The mean nearest-neighbour distance of Al2GaP3 (P3m1) is to reach 2.3367 Å within 0.0020 Å. The biaxial strain in the (0001) plane needed is found by calculations with LDA in the unnamed plane-wave code. Calculations can be run at -2.4, -1.6, -0.8 and 0 % and at no other settings.

Run 1 at −2.4 %: 2.3136 Å.

The result is too low, and stretching a crystal usually moves its atoms apart. The search therefore continues with −0.8 %, giving 2.3354 Å. That matches 2.3367 Å within tolerance, and the search stops here, after two runs.